**Screening crystals of three elements by volume per atom**

Among 9 crystals of three elements, the aim is to find one with a volume per atom of 20.0 Å³, within 0.8 Å³, by calculating the volume per atom with rev-vdW-DF2 in VASP for one candidate after another. For every candidate the mean atomic mass is already known, as listed below.

| candidate | structure | mean atomic mass (u) |
|---|---|---|
| MnSbO3 | P4mm | 44.9 |
| HfTiTe4 | P2/m | 122.8 |
| GePb6C7 | R3m | 100.0 |
| Ga2BN3 | Amm2 | 32.0 |
| Ga2Ge3S6 | R3m | 50.0 |
| Ba2Bi2Se5 | P-3m1 | 120.8 |
| HfMoTe4 | P-6m2 | 130.8 |
| ZrTiSe4 | P2/m | 75.8 |
| Bi2TeSe | P3m1 | 156.1 |

For crystals of three elements, earlier results indicate that the volume per atom is mostly larger where the mean atomic mass is higher. The search uses this as a guide. Calculated first, Bi2TeSe gives 32.3 Å³. With the result above the target, ZrTiSe4 is chosen for its lower mean atomic mass of 75.8 u. It gives 23.2 Å³. Linear estimation from the last two results suggests a mean atomic mass of about 47.6 u. Nearest among those left is Ga2Ge3S6, with 50.0 u, which gives 20.2 Å³. The crystal thus meets the target within the tolerance, and the search ended.